The band gap of crystals that contain selenium and the choice of a suitable crystal

Among 13 crystals that contain selenium, one is sought whose band gap equals 3.60 eV within 0.10 eV. The candidates are calculated one after the other with WC in GPAW. The crystal structures had been relaxed with LDA before these calculations. The following table gives the mean atomic mass of all candidates, as known beforehand.

| candidate | mean atomic mass (u) |
|---|---|
| Li4TeSeO6 (P1) | 27.53 |
| Mg6ZnCdSe8 (Cmmm) | 59.71 |
| ZnCd2Te2Se (Imm2) | 104.06 |
| Zn2TeSe (P3m1) | 84.33 |
| Zn2Hg2Te2SeS (Pmm2) | 112.27 |
| Ag2Se (Cmcm) | 98.24 |
| Cd2Hg2Te2SeS (Pmm2) | 124.03 |
| ZnCd3Te3Se (R3m) | 108.05 |
| HgPbSeS (P3m1) | 129.71 |
| ZnCd3Se4 (P-43m) | 89.81 |
| CdHgSeS (P3m1) | 106.01 |
| Cs4WSeO6 (P3) | 74.20 |
| Li2SeO3 (Cc) | 23.47 |

Among crystals that contain selenium, the band gap has in earlier results mostly fallen as the mean atomic mass rises, and the search is guided accordingly.

The first crystal calculated is Cd2Hg2Te2SeS, with a result of 0.00 eV. The result lies below the target. The next choice is therefore Li4TeSeO6, whose mean atomic mass of 27.53 u is lower. Its result is 3.14 eV. To raise the result, the search moves to a lower mean atomic mass: Li2SeO3, with 23.47 u, gives 3.63 eV. With 3.63 eV, Li2SeO3 meets the target of 3.60 eV. In total, three runs were needed.